The question here is at which pressure the lattice parameter a of Au2S (Pn-3m) reaches 5.19 Å, within 0.01 Å. We answer it with PBEsol calculations in SIESTA. The settings available for a run are 0, 1.5, 3 and 6 GPa, and nothing in between.

Our first setting is 0 GPa, which gives 5.26 Å.

The result so far is too high. Since pressure usually shortens the lattice parameters, the next run moves to 3 GPa, which gives 5.20 Å.

The result falls within the tolerance, which completes the search.